**Finding the biaxial strain in the (0001) plane that gives ZrTiN2 (R-3m) its wanted density**

For ZrTiN2 (R-3m), we search for the biaxial strain in the (0001) plane that brings the density to 6.484 g/cm³, within 0.020 g/cm³. Each run uses PET-OMAD-S in UPET 0.3.1. The available runs use -1.5, 0, +1.5 and +3 %, and nothing lies in between.

We start at -1.5 % and obtain 6.695 g/cm³. The current result is too high. Since stretching a crystal usually lowers its density, the next run moves to 0 %, which gives 6.583 g/cm³. A linear estimate from the last two runs puts the target near +1.3 %. We run the nearest available setting, +1.5 %, and obtain 6.480 g/cm³. With this value inside the tolerance, no further run is needed.

The following table collects all the runs from this section in the order of calculation.

```
strain (%)  density (g/cm³)
-1.5                  6.695
0                     6.583
1.5                   6.480
```